## Finding the strain along [001] under uniaxial stress that gives Cs2MgH2F2 (I4/mmm) a target density

Here we search for the strain along [001] under uniaxial stress that brings the density of Cs2MgH2F2 (I4/mmm) to 4.486 g/cm³ within 0.009 g/cm³, using LDA in SIESTA. Our choice is restricted to -3, -1.5, 0, +1.5 and +3 %, because these are the only settings at which a run can be done.

The first run, at 0 %, gives 4.438 g/cm³. The value so far is too low. Since stretching a crystal usually lowers its density, the next run uses -3 %, which gives 4.528 g/cm³. A straight line through the last two runs reaches the target at about -1.6 %. The nearest setting available is -1.5 %, and it gives 4.486 g/cm³. This is close enough to 4.486 g/cm³, so the search is complete after three runs.